Ni3AuSn4 (P2/m): density of states near the Fermi level against share of Ni replaced by Co

This search varies the share of Ni replaced by Co for Ni3AuSn4 (P2/m). The target is a density of states near the Fermi level of 0.560 states/eV per atom, give or take 0.010 states/eV per atom. The calculations use PBEsol in VASP. We can run at 0, 33.3, 66.7 and 100 %. No other settings are possible.

First run: at 33.3 %, the value is 0.523 states/eV per atom.
Too low so far. To find the direction, we try 0 %. The result is 0.476 states/eV per atom.
A straight line through the two latest points suggests 60 %. Running at 66.7 %, as close as the settings allow, gives 0.556 states/eV per atom.
The result lies within the tolerance. No further runs are needed.